The aim is to find the biaxial strain in the (0001) plane at which the mean nearest-neighbour distance of Mg4As2O9 (P-3c1) reaches 1.8841 Å, within 0.0010 Å. Calculations with PET-OMAD-S in UPET 0.3.1 are used to answer this. Only the settings -3.6, -2.4, -1.2 and 0 % were available for the runs.

Starting from 0 %, the first result is 1.9017 Å.

At this point the result is too high. It is known that stretching a crystal usually moves its atoms apart. This points the search toward −1.2 %, where the value is 1.8925 Å.

According to a straight line through the previous two runs, the target lies at about −2.3 %. At −2.4 %, the setting closest to this, the calculation gives 1.8841 Å.

This is within the tolerance of the target, so the search ends here.